At which biaxial strain in the (001) plane does the isotopically pure lattice thermal conductivity at 300 K of ZnSnP2 (I-42d) reach 39 W/(m K), within 1 W/(m K)? This section answers the question with PBEsol calculations in VASP 6.6.1. Calculations are available only at -1, 0, +1 and +2 %.

The first run, at 0 %, gives 44 W/(m K).

A value above the target after one run leaves the direction open, so the next run is placed at +2 %. The result is 39 W/(m K).

The result is close enough to 39 W/(m K) to lie within the tolerance, so the search stops here.